Among 13 sheets that contain antimony, we want one whose ionisation energy is 4.94 eV, within 0.06 eV. The ionisation energy is calculated for each candidate in turn, with PBE+D3(BJ) in VASP. The band gap for each candidate is already known from earlier calculations:

```
candidate             form  band gap (eV)
BiSb7Te12     single layer           0.79
Bi2Sb4Te7Se2  single layer           0.62
Sb2TeSe2          3 layers           0.33
InSb2Se4Br    single layer           1.19
Bi4Sb2Te9     single layer           0.85
AgSbBr4           3 layers           1.39
Sb4Te5Se          3 layers           0.24
SbBr3             3 layers           2.36
BiSb3Te5Se        2 layers           0.36
Sb6Te8S           2 layers           0.43
MnBiSbTe4     single layer           0.42
MgSbSe3       single layer           1.05
Bi3SbTe6      single layer           0.92
```

Within sheets that contain antimony, the ionisation energy is mostly higher when the band gap is larger, based on earlier results. We lean on that here. We start with InSb2Se4Br. Its ionisation energy is 5.59 eV. Since the value is too high, we try Bi2Sb4Te7Se2, which has a smaller band gap of 0.62 eV. Result: 4.98 eV. So this is the one, and the search ends here.